Target: volume per atom of 12.258 Å³ for ZrN (rock salt), within 0.050 Å³. Setting to vary: share of N replaced by C. Calculations with PET-OMAD-S in UPET 0.3.1. The available settings are 0, 12.5, 50, 87.5 and 100 %. Nothing in between can be run.

Run 1, at 0 %, gives 11.778 Å³. Too low at the first run, which sat at the edge of the settings. So we can only go one way. The next run uses 12.5 %. Result: 11.899 Å³. From a straight line through the last two results: about 50 %. Nearest setting, 50 %, gives 12.230 Å³. This is within the tolerance of the target. The search ends.

Full list of runs, in sequence:

| share replaced (%) | volume per atom (Å³) |
|---|---|
| 0 | 11.778 |
| 12.5 | 11.899 |
| 50 | 12.230 |